We search 8 crystals of space group Cm for a formation energy of -0.89 eV/atom within 0.08 eV/atom. The formation energy of each candidate is calculated separately with PBE in SIESTA. The table below gives the volume per atom of each candidate. All values come from earlier calculations.

\begin{tabular}{lr}
\hline
candidate & volume per atom (Å³) \\
\hline
ScGa2N3 & 12.85 \\
Li2TiCu2S4 & 19.22 \\
Si3Ge3SnC & 20.43 \\
Na2BrClO6 & 16.15 \\
Hf2Ti2CN3 & 10.98 \\
YAl2Ga2InN6 & 13.23 \\
Si2GeSnC2 & 15.74 \\
LuAlGa2O6 & 11.94 \\
\hline
\end{tabular}

The choice of candidates is guided by earlier results for crystals of space group Cm. In these, the formation energy is mostly higher when the volume per atom is larger. The first calculation, for Si2GeSnC2, gives 0.36 eV/atom. The value lies above the target. The next choice is Hf2Ti2CN3, with a smaller volume per atom of 10.98 Å³. It gives -1.70 eV/atom. A straight line through the last two results puts the target at a volume per atom of about 12.85 Å³. Of the remaining candidates, ScGa2N3 comes nearest, with 12.85 Å³. It gives -0.97 eV/atom. The crystal therefore meets the target. No further candidates were examined.